Runs at different values of the pressure were performed with r2SCAN+SOC in the unnamed code in order to bring the volume per atom of WO3 (Pbcn) to 12.6 Å³, within 0.1 Å³. The settings accessible to the calculations are restricted to 0, 4, 8 and 12 GPa.

The first calculation, at 12 GPa, gives 11.7 Å³. It is known that pressure lowers the volume per atom. With the value so far too low, 4 GPa was therefore calculated next, giving 12.6 Å³. This is within the tolerance of the target, 12.6 Å³, and the search was ended after two runs.